This section reports on a search for the strain along [100] under uniaxial stress at which K2PO3F (Pnma) attains a band gap of 5.05 eV, with a tolerance of 0.01 eV. All runs use LAK in VASP 6.6.1. Prior to these calculations, the crystal structures had been relaxed with r2SCAN. It should be noted that results can be obtained only at -1.2, 0, +1.2 and +2.4 %.

The initial run was made at −1.2 % and produced 5.19 eV. The first run used the setting at one end of the range, and its value came out too high. That leaves only the settings on one side, so +1.2 % is tried next. It gives 5.09 eV.

A linear estimate from the last two results places the target at about +2.2 %. The run was made at +2.4 %, the closest setting available, and yielded 5.04 eV. The search is therefore complete, having required three runs in total.